### Tuning the mean nearest-neighbour distance of Zn2HgS3 (P3m1) by biaxial strain in the (0001) plane

At which biaxial strain in the (0001) plane does the mean nearest-neighbour distance of Zn2HgS3 (P3m1) reach 2.3671 Å, within 0.0006 Å? This was determined by PBEsol calculations in VASP. The setting may take the values -1, -0.5, 0, +0.5 and +1 % and no others.

The first run, at +0.5 %, gives 2.3686 Å.

So far the value is too high. It is known that stretching a crystal usually moves its atoms apart. The search therefore continues with 0 %, and the result is 2.3654 Å.

The search ends without a setting that satisfies the tolerance. The target, 2.3671 Å, falls between the results for the adjacent settings 0 % and +0.5 %. Of these, +0.5 % comes closest, giving 2.3686 Å. Interpolating linearly, the target would be reached at approximately +0.27 %.